### Picking one of the films that contain nitrogen by its ionisation energy

Our task is to find a crystal. It should have an ionisation energy of 5.35 eV, within 0.10 eV. The candidates are 10 films that contain nitrogen, and we calculate them one by one with LDA in GPAW. Keep in mind how the structures were prepared. They were relaxed earlier with PBE.

We already know the band gap for every candidate from earlier calculations. Here they are.

| candidate | crystal structure | film | band gap (eV) |
|---|---|---|---|
| YScInN3(110) | – | 10 Å, Y at the surface | 0.69 |
| YSc2AlN4(110) | – | 10 Å, Al at the surface | 0.33 |
| Al2PN(11-20) | R3m | 5.2 Å | 0.74 |
| Si3N4(0001) | P6_3/m | 5.9 Å | 2.24 |
| ZnSiN2(11-20) | P3m1 | 6.1 Å | 1.31 |
| In2PN(11-20) | P3m1 | 9.7 Å | 0.29 |
| BN(11-20) | wurtzite | 6.4 Å | 3.48 |
| Ge2N2O(010) | Cmc2_1 | 11.7 Å | 1.68 |
| Al3As2N(100) | I-4m2 | 9.4 Å | 0.41 |
| Al2B5N7(110) | – | 9 Å, Al at the surface | 0.24 |

For films that contain nitrogen, a larger band gap mostly goes with a higher ionisation energy. Earlier results show this. It helps us pick the next candidate.

Let us begin with YSc2AlN4(110). Its ionisation energy is 4.97 eV. The value lies below the target. The next candidate should have a larger band gap. YScInN3(110) has 0.69 eV, and it gives 4.08 eV. This step did not help. The result for YScInN3(110) went the wrong way. The band gap is only a rough guide. So we keep searching. Since the target is undershot, the next candidate is Ge2N2O(010), whose band gap is larger at 1.68 eV, and it returns 6.94 eV. A straight line through the last two results puts the target at a band gap of about 1.13 eV. Of the remaining candidates, ZnSiN2(11-20) comes nearest (1.31 eV), and it gives 5.73 eV. The value lies above the target. The next candidate should have a smaller band gap. Al2PN(11-20) has 0.74 eV, and it gives 5.32 eV. That is a match. The crystal meets the target of 5.35 eV, and the search ends after five runs.